Which of these 10 crystals that contain copper has a bulk modulus of 170 GPa, within 4 GPa? We find out by running PET-OMat-S in UPET 0.3.1 on one candidate at a time.

Earlier calculations tell us the volume per atom of all the candidates. Let us write them down.

```
candidate	structure	volume per atom (Å³)
Co2CuAg3Sn2	P-4m2	16.2
Cu4GeTe5	R-3m	21.6
GaCuAg	P3m1	15.6
LiCu2	CdI2 type	12.2
Ni2CuAu3Sn2	Amm2	17.2
Cu2PdSn	Pmn2_1	15.1
CoNi5CuPt	I2_12_12_1	11.6
Co6Ni5Cu	P3m1	10.9
CoCu2PbSe4	I-42m	23.6
Cu6PtRh	P-6m2	12.7
```

We lean on a trend from earlier results. In crystals that contain copper, the ones with a larger volume per atom mostly show a lower bulk modulus, and that tells us where to look. We try Cu2PdSn first and find 122 GPa. That is too low, so we pick a crystal with a smaller volume per atom: Co6Ni5Cu, at 10.9 Å³, which gives 171 GPa. Here we find it: this is the crystal we are after.